## On locating a prescribed electron affinity among films with (100) faces

Among 8 films with (100) faces, a crystal is sought whose electron affinity is 3.35 eV, to within 0.04 eV. For this purpose the electron affinity is calculated candidate by candidate with PBEsol using GPAW 26.7.0 with local orbitals. The geometries had been obtained in advance by relaxation with r2SCAN.

Earlier calculations provide the band gap for every candidate. These values are collected in the following table.

```
candidate      crystal structure             film  band gap (eV)
SiGe(100)                   Ama2  7.8 Å, H-capped          1.158
ZrHfS4(100)                I-4m2           10.1 Å          0.801
Cd2SeS(100)               Pmn2_1            4.2 Å          2.185
In3As2P(100)               I-4m2            8.5 Å          0.996
Cd3SeS2(100)                Imm2            8.4 Å          1.568
ScTaO4(100)                I-4m2            3.9 Å          4.016
SiO2(100)               I4_1/amd            3.5 Å          5.223
Sc2GeTe4(100)              I-4m2            8.7 Å          0.637
```

In earlier results for films with (100) faces, the electron affinity mostly falls as the band gap rises, a larger band gap going with a smaller electron affinity. This trend guides the selection.

The first candidate is SiO2(100), for which an electron affinity of 2.64 eV is obtained. To raise the result, a crystal with a smaller band gap is required, and ScTaO4(100), with 4.016 eV, is selected. It gives 3.35 eV. With 3.35 eV, ScTaO4(100) meets the target of 3.35 eV, after two runs.